# Finding the biaxial strain in the (0001) plane that gives Ge3Sn3N8 (P-6) a target band gap

The target here is a band gap of 0.528 eV for Ge3Sn3N8 (P-6), accepted within 0.030 eV. Runs at different values of the biaxial strain in the (0001) plane are calculated with PBE in CP2K until one meets it. The set of settings for which runs can be carried out is fixed to 0, +1, +2 and +3 %.

Starting at 0 %, the calculation returns 0.665 eV. The first run used the setting at one end of the available range, and its result was too high. Only settings on one side of it remain, so the next run uses +2 %, which gives 0.342 eV.

A linear estimate from the last two results places the target near +0.8 %. The next run is therefore at +1 %, the closest setting available, and it gives 0.520 eV. This value matches 0.528 eV within the tolerance, which ends the search.